Searching crystals of four elements for a chosen longitudinal speed of sound

Here we look for a crystal with a longitudinal speed of sound of 5.495 km/s, within 0.090 km/s, among 10 crystals of four elements. One candidate at a time is calculated with PET-MAD-S 1.6 using UPET. Earlier calculations give the mean nearest-neighbour distance of each candidate, listed in the table below.

```
candidate          mean nearest-neighbour distance (Å)
TaWSi2Ge2 (P4mm)                                 2.664
AlIn4Sb3As2 (Cm)                                 2.633
Li2SbPO6 (R-3)                                   1.780
TiTaAlRh (P4mm)                                  2.736
Ba4CdSnAs4 (Cm)                                  2.943
ZrTaSi2Ge2 (C2)                                  2.633
MgSiAsP (R3m)                                    2.343
Mg3PbTe2Se2 (R3m)                                2.876
LuYAuOs (F-43m)                                  2.990
ScZr5VTe2 (Amm2)                                 2.846
```

For crystals of four elements, earlier results show a common pattern: when the mean nearest-neighbour distance is larger, the longitudinal speed of sound is mostly lower. Let's use that to pick candidates. Starting with Ba4CdSnAs4, the calculation yields 3.312 km/s. Because the result is too low, we choose MgSiAsP, whose mean nearest-neighbour distance of 2.343 Å is smaller. Its result is 5.476 km/s. This is the crystal we were looking for, so the search is finished.